Calculations with HSE06 in the unnamed code are used to identify which of 13 crystals that contain silicon has a minimum direct gap of 4.7 eV, to within 0.2 eV. They are done one candidate at a time. The geometries entering these calculations come from an earlier relaxation with PBE. The table below lists the candidates together with their mean atomic mass, which is already known.

| candidate | mean atomic mass (u) |
|---|---|
| SiC11 (Cm) | 13.35 |
| Mg4SiSn3N8 (P3m1) | 37.09 |
| SiSn (wurtzite) | 73.40 |
| TiSi3O8 (Pmm2) | 21.68 |
| Si3Ge3N8 (Cc) | 29.59 |
| Ba2SiN2Cl2 (C2/m) | 57.38 |
| Si7Ge5 (P3m1) | 46.65 |
| Ru4SiGe3 (R3) | 81.28 |
| MoSiH2O6 (R-3) | 22.20 |
| SiGe2SnO8 (Pmmm) | 35.00 |
| SiGe2Pb3C6 (P31m) | 72.25 |
| Zr3Si3N8 (Imm2) | 33.57 |
| ScGaSi2O7 (C2) | 25.71 |

Earlier results for crystals that contain silicon show that those with a higher mean atomic mass mostly have a smaller minimum direct gap. This guides the choice of the next candidate.

The first candidate is ScGaSi2O7, and its minimum direct gap comes out as 5.9 eV.

The value is above the target, which points to a higher mean atomic mass. Accordingly, Mg4SiSn3N8 (mean atomic mass 37.09 u) is calculated and gives 0.9 eV.

A linear estimate from the last two results suggests a mean atomic mass of about 28.44 u. The closest remaining candidate is Si3Ge3N8, at 29.59 u, which yields 4.7 eV.

This crystal is therefore the one that was sought, and the search ends here.